# Selecting, from crystals that contain indium, a crystal of given band gap

Among 10 crystals that contain indium, one with a band gap of 2.45 eV within 0.10 eV is sought. Candidates are calculated one after the other with r2SCAN using the unnamed code. The calculations were performed on crystal structures that had first been relaxed with PBEsol.

Each candidate is listed below together with its mean atomic mass, which is already known.

```json
[
  {"candidate": "TiIn2", "structure": "P4/mmm", "mean atomic mass (u)": 93},
  {"candidate": "YAl6GaIn4N12", "structure": "P1", "mean atomic mass (u)": 39},
  {"candidate": "Al3InAs4", "structure": "Cm", "mean atomic mass (u)": 62},
  {"candidate": "Zn3InAg3Sn", "structure": "Pm", "mean atomic mass (u)": 94},
  {"candidate": "LiInTe2", "structure": "R-3m", "mean atomic mass (u)": 94},
  {"candidate": "GaInSbAs", "structure": "P3m1", "mean atomic mass (u)": 95},
  {"candidate": "AlIn4Sb2P3", "structure": "R3m", "mean atomic mass (u)": 82},
  {"candidate": "AlInO3", "structure": "Cm", "mean atomic mass (u)": 38},
  {"candidate": "ScGa2InO6", "structure": "Cm", "mean atomic mass (u)": 40},
  {"candidate": "MnInO3", "structure": "Pnma", "mean atomic mass (u)": 44}
]
```

For crystals that contain indium, previous results suggest that the mean atomic mass and the band gap tend to move in opposite directions: those with a higher mean atomic mass mostly have a smaller band gap. This serves as a guide in the present search.

For Zn3InAg3Sn, the first crystal considered, the band gap comes out as 0.00 eV.

To raise the result, a candidate with a lower mean atomic mass is selected, namely MnInO3 (44 u). It yields 0.00 eV.

Since the result falls short of the target, the next candidate is chosen with a lower mean atomic mass. This is AlInO3, with a mean atomic mass of 38 u, and its calculation yields 2.43 eV.

The result matches the target of 2.45 eV within the tolerance, so this crystal is identified as the one sought.